The task was to find the biaxial strain in the (001) plane at which the volume per atom of AlGa3As2N2 (Cmm2) reached 16.493 Å³, within 0.030 Å³. This was determined with PBEsol calculations in VASP. The calculations could be set up at -2, -1, 0, +1 and +2 % and at no other settings.

Run one was done at -1 % and gave 16.086 Å³. The last result was too low. The next setting, 0 %, was chosen on the side indicated by the fact that stretching a crystal usually gives it more volume. It gave 16.214 Å³. A linear estimate from the last two results put the target at about +2.2 %. The run was made at +2 %, the closest setting, and gave 16.476 Å³. This was within the tolerance, and the search ended after three runs.